Matching a target band gap among crystals of two elements

The question is which of 12 crystals of two elements has a band gap of 0.59 eV, within 0.10 eV. To answer it, the band gap is calculated with PBE+D3 in VASP, one candidate after the other. The structures used here come from an earlier relaxation with PBE. For every candidate, the mean atomic mass is known in advance and given below.

```
candidate,mean atomic mass (u)
Ge3N4 (Fd-3m),39
CuCl (wurtzite),49
ZnO (wurtzite),41
CuBr (zinc blende),72
Ga2S3 (Cc),47
InAg (R-3m),111
Sn3N4 (P6_3/m),59
NaTl (Cmmm),114
SiO2 (C222_1),20
Li2Se (antifluorite),31
TeSe5 (P1),87
InSb (zinc blende),118
```

For crystals of two elements, earlier results suggest that the mean atomic mass and the band gap tend to move in opposite directions. Candidates with a higher mean atomic mass are therefore expected to have a smaller band gap.

The search begins with Ga2S3. Its band gap is 1.59 eV. The result lies above the target. The next candidate therefore has a higher mean atomic mass: CuBr, at 72 u, which gives 0.44 eV. Next comes Sn3N4, whose mean atomic mass of 59 u is closest to the linear estimate of 69 u. Its result is 0.00 eV. The result for Sn3N4 moved away from the target, against the rule of thumb, so the mean atomic mass does not account for everything. The search goes on. To bring the value up, the search moves to a lower mean atomic mass. With 49 u, CuCl is chosen, and it gives 0.55 eV. That matches the target of 0.59 eV, so this is the crystal that was sought.